For ZrTiSi4 (C2/m), we look for the biaxial strain in the (010) plane at which the strain normal to the plane comes to 0.787 %, allowing 0.070 % either way. We use PET-MAD-S 1.6 in UPET 0.3.1 for each calculation. One practical point before we go on: calculations can be done only at -1, -0.5, +0.5 and +1 %.

Our first run is at +0.5 %. It gives -0.366 %. The current result is too low. We can use what we know, namely that a crystal that is stretched in a plane usually gets thinner across it, to pick -0.5 % as the next setting. It gives 0.374 %.

If we draw a straight line through the last two results, it hits the target at about -1.06 %. We run the nearest available setting, -1 %, and get 0.775 %. This falls within the tolerance, so the search is finished.

The table below lists every run described above, in the order in which it was made.

```json
[
  {"strain (%)": 0.5, "normal strain (%)": -0.366},
  {"strain (%)": -0.5, "normal strain (%)": 0.374},
  {"strain (%)": -1, "normal strain (%)": 0.775}
]
```